### Screening of point defects in crystals that contain oxygen for a target maximum gap near the Fermi level

A maximum gap near the Fermi level of 2.9 eV, within 0.1 eV, is the target for a search among 12 point defects in crystals that contain oxygen. The calculations use PBE in SIESTA, one candidate after another.

Each candidate's change in volume per atom, as found in earlier calculations, appears in the table below.

| candidate | crystal structure | defect | change in volume (%) |
|---|---|---|---|
| HfO2 | P2_1/c | 25% Nb | −1.110 |
| CsReO4 | I4_1/amd | Mo-doped, cell of 24 atoms | 0.599 |
| MgO | wurtzite | In-doped, cell of 36 atoms | 3.130 |
| Na3ClO | Pm-3m | 25% P | 14.920 |
| Zn2Sn3O8 | P6_3mc | Bi-doped, cell of 26 atoms | 12.038 |
| TiSiO4 | Cmmm | 12.5% F | 2.091 |
| HfSn3O8 | P2/m | 6.25% N | 0.916 |
| LiZn3SbO6 | R-3c | Pt-doped, cell of 44 atoms | 1.791 |
| KLaO2 | R-3m | 14.3% Zr | −3.557 |
| SiO2 | C2 | Ag-doped, cell of 24 atoms | −3.532 |
| ScInSi2O7 | C2 | N-doped, cell of 33 atoms | 0.657 |
| InGaZnO4 | R3m | F-doped, cell of 28 atoms | 2.282 |

For point defects in crystals that contain oxygen, earlier results link a larger change in volume per atom to a smaller maximum gap near the Fermi level in most cases. The choice of the next candidate follows this trend.

The calculation for F-doped InGaZnO4 comes first and yields 1.0 eV. Too low, so the search moves to a smaller change in volume per atom. The choice is KLaO2 with 14.3% Zr, with −3.557 %, which gives 3.8 eV. Drawing a straight line through the last two results gives a change in volume per atom of about −1.680 %. HfO2 with 25% Nb, with −1.110 %, lies nearest and yields 2.8 eV. Its result meets the target of 2.9 eV within the tolerance, and the search among the crystals ends.